Using r2SCAN in the unnamed code, I went through 12 crystals that contain phosphorus one at a time to find one with a density of 3.58 g/cm³, allowing 0.10 g/cm³. For every candidate the mean atomic mass was already available, as listed below.

```
candidate     structure  mean atomic mass (u)
Al5GaAs3P2N          Cm                 42.11
AlSb4As3P2        I-4m2                 80.07
Al3As2P            P3m1                 43.63
In6AsP5            C222                 76.56
WP            NiAs type                107.41
In2PN              P3m1                 68.66
CsCd4P3            R-3m                 84.43
Al3GaSb3P            Pm                 68.37
GaInP2               Cm                 61.62
Ba3P           P6_3/mcm                110.74
AlGaIn2As2P2       Fmm2                 67.27
TiVP4O14             P1                 22.33
```

Among crystals that contain phosphorus, earlier results showed mean atomic mass and density mostly rising together: a higher mean atomic mass usually meant a higher density. This guided the choice.

First I calculated In6AsP5. Its density was 4.85 g/cm³. Since the value was too high, I went for GaInP2, with a lower mean atomic mass of 61.62 u. It came out at 4.47 g/cm³. From a linear estimate based on the last two results, the target corresponded to a mean atomic mass of roughly 26.63 u. The closest remaining candidate was TiVP4O14, at 22.33 u, which gave 2.89 g/cm³. A straight line through the last two results put the target at a mean atomic mass of about 39.49 u. Of the crystals left, Al5GaAs3P2N came nearest (42.11 u), and it gave 3.54 g/cm³. That matched the target of 3.58 g/cm³ within the tolerance, which made this crystal the answer.